Which of these 11 films with (111) faces has a surface energy of 0.647 J/m², within 0.090 J/m²? I calculated the surface energy with PBEsol in the unnamed plane-wave code, one candidate at a time. The table below gives the mean nearest-neighbour distance of each candidate, taken from earlier calculations.

| candidate | crystal structure | film | mean nearest-neighbour distance (Å) |
|---|---|---|---|
| Ag2O(111) | Pn-3m | 5.4 Å | 2.0455 |
| Ag(111) | fcc | 16.4 Å | 2.8617 |
| Th3Na(111) | Cu3Au type | 8.6 Å | 3.3961 |
| In(111) | bcc | 4.3 Å | 3.2272 |
| MnPt3(111) | Cu3Au type | 11.2 Å | 2.7058 |
| Ru(111) | fcc | 6.5 Å | 2.6029 |
| Ti3Au(111) | Cu3Au type | 9.3 Å | 2.8050 |
| Cs2TeCl6(111) | Fm-3m | 12.1 Å | 2.7802 |
| W(111) | bcc | 10.0 Å | 2.5885 |
| Sn(111) | fcc | 11.2 Å | 3.2789 |
| MnBe3(111) | Cu3Au type | 7.4 Å | 2.1845 |

I chose the next candidate using a trend from earlier results for films with (111) faces: where the mean nearest-neighbour distance is larger, the surface energy is mostly lower.

The first candidate is Ru(111), and its surface energy comes out as 2.674 J/m².

To bring the value down I chose Sn(111), with a larger mean nearest-neighbour distance (3.2789 Å). It gives 0.393 J/m².

A straight line through the last two results puts the target at a mean nearest-neighbour distance of about 3.2036 Å. The nearest candidate left is In(111) (3.2272 Å), and it gives 0.565 J/m².

That matches the target of 0.647 J/m² within the tolerance, so this crystal is the one, found after three runs.